The mean nearest-neighbour distance of ZnCdO2 (P3m1) is to be brought to 2.0085 Å, within 0.0004 Å, by a suitable choice of biaxial strain in the (0001) plane. The calculations use SCAN in VASP. For this question the available settings are -1.5, -1, -0.5 and 0 %. No other values can be computed.

A first run is made at 0 %. It gives 2.0164 Å.

It is known that stretching a crystal usually moves its atoms apart. As the value obtained so far is too high, the search moves to -0.5 %, and the result there is 2.0135 Å.

A straight line through the last two runs reaches the target at about -1.36 %. The nearest available setting is -1.5 %, which gives 2.0078 Å.

With the target between the results at -1.5 % and -0.5 %, the next setting is -1 %, inside that range. The result is 2.0087 Å.

This is close enough to the target to fall within the tolerance, and the search finishes with four runs.